A mean nearest-neighbour distance of 2.7410 Å, within 0.0100 Å, is sought among 9 crystals of three elements. Candidates are calculated one after another with rev-vdW-DF2 in VASP. The table below gives the known mean atomic mass of every candidate.

| candidate | mean atomic mass (u) |
|---|---|
| GeSb4Te4 (P-3m1) | 118.90 |
| Cr2TeSe2 (R3m) | 77.91 |
| AlCuTe2 (Amm2) | 86.43 |
| PtWS4 (C2/m) | 84.53 |
| InAuPd (half-Heusler) | 139.40 |
| NiPtS2 (R3m) | 79.47 |
| TiMo3Te8 (P-6m2) | 113.04 |
| MoSeS (Pm) | 68.99 |
| Ge2Pb5C3 (P3m1) | 121.73 |

In crystals of three elements, the mean atomic mass and the mean nearest-neighbour distance mostly rise together, as earlier results show. Those with a higher mean atomic mass thus tend to have a larger mean nearest-neighbour distance. This guided the search.

1. The first candidate is GeSb4Te4. Its mean nearest-neighbour distance is 3.0013 Å.
2. The result is too high. The next crystal, AlCuTe2, has a lower mean atomic mass of 86.43 u. It yields 2.7114 Å.
3. This lies below the target. A higher mean atomic mass is needed. TiMo3Te8 has 113.04 u and gives 2.7432 Å.

This crystal is the one sought. The search needed three runs in total.